At which pressure does CuSiSb2 (P4/mmm) reach a lattice parameter a of 3.2673 Å, within 0.0030 Å? We answer that by running rSCAN calculations in VASP. The runs are limited to 0, 2, 4 and 6 GPa, with nothing in between.

Our first run is at 0 GPa, and it comes out at 3.2928 Å. The value so far is too high, and we know that pressure usually shortens the lattice parameters. That points us to 4 GPa, which gives 3.2456 Å.

A straight line through the last two runs hits the target at about 2.2 GPa. The nearest setting we can use is 2 GPa, which gives 3.2673 Å. That's within the tolerance of the target, so we can stop here.